This part of the data set looks for a crystal among 11 crystals that contain sulfur whose minimum direct gap is 5.17 eV, to within 0.20 eV. Candidates are calculated one after the other with GLLB-SC in GPAW 26.7.0. The geometries come from an earlier relaxation with PBEsol and were kept as they were for the present calculations.

For every candidate, the mean atomic mass is known in advance and is listed in the following table.

| candidate | structure | mean atomic mass (u) |
|---|---|---|
| ZnBeS2 | P-4m2 | 35 |
| LiHS | Pmc2_1 | 13 |
| MgCd2S3 | I-4m2 | 58 |
| MgCdSeS | P3m1 | 62 |
| Zn6Te2SeS3 | Pmm2 | 69 |
| CdPb4SeS4 | Cm | 115 |
| MgS | P6_3mc | 28 |
| Cs2HgS2 | Pbam | 106 |
| Cs2S3 | Cmc2_1 | 72 |
| CdS | rock salt | 72 |
| KYS2 | R-3m | 48 |

Earlier results for crystals that contain sulfur show that those with a higher mean atomic mass mostly have a smaller minimum direct gap, and this guided the choice of candidates.

1. The search begins with CdS, and the calculation gives 2.62 eV.
2. Since the value lies below the target, the search moves to a lower mean atomic mass and takes MgS (28 u), which yields 6.35 eV.
3. Drawing a straight line through the two most recent results places the target near a mean atomic mass of 42 u. The nearest remaining candidate is KYS2 (48 u), which yields 5.08 eV.

This crystal is the one that was looked for, and the search stopped here.